### Screening of crystals that contain nickel by maximum zone-centre phonon frequency without LO shift

Sought: a crystal among 10 crystals that contain nickel whose maximum zone-centre phonon frequency without LO shift is 200.5 cm⁻¹, within 9.0 cm⁻¹. The maximum zone-centre phonon frequency without LO shift is obtained with PBE in VASP, for one candidate at a time. The volume per atom of each candidate, known from earlier calculations, is listed in the following table.

```
candidate            volume per atom (Å³)
V2Ni (antifluorite)                  14.5
NiBi2 (C2/m)                         24.4
NiSi (Pnma)                          12.2
Zn2CdNi (P4/mmm)                     15.4
NiO (zinc blende)                    11.3
CoNiSn2 (P4/mmm)                     16.0
NiAg2Sn (Heusler)                    17.3
Ni3Au (Cu3Au type)                   12.7
NbAlCoNi (P4mm)                      13.0
Ni4BiAs3 (Pmm2)                      15.9
```

Among crystals that contain nickel, a larger volume per atom has mostly been found together with a lower maximum zone-centre phonon frequency without LO shift in earlier results, and the selection was guided accordingly.

NiAg2Sn is calculated first. A maximum zone-centre phonon frequency without LO shift of 149.1 cm⁻¹ is obtained. A crystal with a smaller volume per atom is required, as the last value is too low. Zn2CdNi, whose volume per atom is 15.4 Å³, yields 199.7 cm⁻¹. The target 200.5 cm⁻¹ is thereby met, so this crystal was taken as the one looked for.